## Finding the pressure that gives MgSe (wurtzite) a desired band gap

For MgSe (wurtzite), we searched for the pressure that brings the band gap to 2.63 eV, allowing a deviation of 0.02 eV, using PBEsol as implemented in VASP. Runs are available at 0, 1.5, 3, 4.5 and 6 GPa and at no other settings.

Beginning at 0 GPa, we find 2.52 eV.
Because the first run was already at a limit of the range and came out too low, the remaining choices all fall on one side. 1.5 GPa was next in line and produced 2.64 eV.
That result lies within the tolerance, and no further runs were needed. The search took two runs in total.